We want to find the biaxial strain in the (0001) plane at which the maximum zone-centre phonon frequency without LO shift of GaInSe2 (R3m) reaches 252 cm⁻¹, within 1 cm⁻¹. To answer this, we run calculations with PET-OMat-S+D3(BJ) in UPET. Our runs are limited to the settings 0, +1, +2 and +3 %.

The search starts at 0 %, where the result is 260 cm⁻¹. I start at one end of the range, and the result is too high. This leaves settings on one side only. With +1 %, the value becomes 256 cm⁻¹.

The last two runs suggest, by a straight line, that the target lies at about +2.0 %. We therefore run at +2 %, the closest available choice, and get 252 cm⁻¹. The search stops here, with three runs in total, because this value matches 252 cm⁻¹ closely enough.